### Search for a target minimum optical phonon frequency among crystals of space group Pm

The aim is to find, among 12 crystals of space group Pm, one with a minimum optical phonon frequency of 87.56 cm⁻¹ to within 2.00 cm⁻¹. Candidates are calculated one after another using r2SCAN in VASP. The following table lists the volume per atom of each candidate, known from earlier calculations.

| candidate | volume per atom (Å³) |
|---|---|
| Ga4SeS3 | 23.6 |
| Al2Ga2Sb3P | 26.9 |
| Al2Ga2SbP3 | 22.3 |
| Al3Ga2InSb6 | 30.2 |
| Al2Ga2SbN3 | 14.9 |
| Si7Ge | 20.4 |
| Al3Ga2InP6 | 21.2 |
| GaIn3N4 | 14.5 |
| Al4SbAs2P | 23.8 |
| Al3GaSb2As2 | 26.0 |
| Al4SeS3 | 24.0 |
| Al2Ga2SbAs3 | 24.3 |

Guided by earlier results for crystals of space group Pm, in which a larger volume per atom mostly came with a lower minimum optical phonon frequency, the search picks its candidates accordingly.

For the first candidate, Al3GaSb2As2, the minimum optical phonon frequency comes out as 55.86 cm⁻¹. Because the last result is too low, Al2Ga2SbN3 is chosen next for its smaller volume per atom, 14.9 Å³. It yields 78.73 cm⁻¹. Since the result falls short of the target, the next candidate is GaIn3N4, with a smaller volume per atom of 14.5 Å³. Its result is 86.22 cm⁻¹. The result matches the target of 87.56 cm⁻¹ within the tolerance, so this is the crystal that was looked for.